# Screening crystals with the cubic perovskite structure that contain fluorine for a given bulk modulus

Which of 13 crystals with the cubic perovskite structure that contain fluorine has a bulk modulus of 74 GPa, within 2 GPa? Candidates are calculated one at a time with r2SCAN in VASP 6.6.1.

The table below lists the volume per atom of each candidate, taken from earlier calculations.

| candidate | volume per atom (Å³) |
|---|---|
| CsCaF3 | 18.485 |
| CaTlF3 | 17.644 |
| MgAgF3 | 11.879 |
| CsCdF3 | 18.074 |
| RbCaF3 | 17.736 |
| CsMnF3 | 16.153 |
| KCaF3 | 17.276 |
| KFeF3 | 13.671 |
| KCdF3 | 17.021 |
| RbMnF3 | 15.160 |
| NiHgF3 | 12.978 |
| MnTlF3 | 15.186 |
| CsMgF3 | 14.668 |

The choice was guided by earlier results for crystals with the cubic perovskite structure that contain fluorine, in which a larger volume per atom mostly comes with a lower bulk modulus. MgAgF3 is calculated first. Its bulk modulus is 96 GPa. Because the result is too high, RbMnF3 is calculated next, as its volume per atom of 15.160 Å³ is larger. It gives 74 GPa. This is the crystal being searched for, and the search ends after two runs.